Search among crystals that contain gold for a target maximum zone-centre phonon frequency without LO shift

The aim of this search is a maximum zone-centre phonon frequency without LO shift of 252.1 cm⁻¹ within 10.0 cm⁻¹ among 13 crystals that contain gold. The maximum zone-centre phonon frequency without LO shift of each candidate was calculated individually with SevenNet-0 in SevenNet.

The table below gives the mean nearest-neighbour distance of every candidate, taken from earlier calculations.

```
candidate	structure	mean nearest-neighbour distance (Å)
CuAuSn8	C222	2.8328
K2Au2I3Br3	Fmm2	2.7767
K2AlAuI6	P4/mmm	3.0097
InAgAu2	I-4m2	2.9656
ZnGaAu	P-62m	2.6977
La2Ti3AuSi4	P-4m2	2.6897
In8Ag3Au	Pm-3m	2.9069
In4Au	Ccce	2.8713
Ba2GaAuO4	P4/mmm	2.3093
InAuSe	Cmme	2.5978
AlAuAsBr	R3m	2.4308
AuSi2Pb2	Aea2	2.6810
AlGaAuSb3	Imm2	2.6896
```

To choose among the candidates, I relied on earlier results for crystals that contain gold: in these, the maximum zone-centre phonon frequency without LO shift is mostly lower where the mean nearest-neighbour distance is larger.

1. For the first candidate, ZnGaAu, the calculation gives 157.3 cm⁻¹.
2. To raise the result, I turned to AlAuAsBr, which has a smaller mean nearest-neighbour distance of 2.4308 Å. Its result is 302.9 cm⁻¹.
3. Drawing a straight line through the two most recent results gives a mean nearest-neighbour distance of roughly 2.5239 Å. I therefore calculated InAuSe (2.5978 Å), the nearest candidate left, and obtained 245.2 cm⁻¹.

InAuSe meets the target with 245.2 cm⁻¹, after three runs.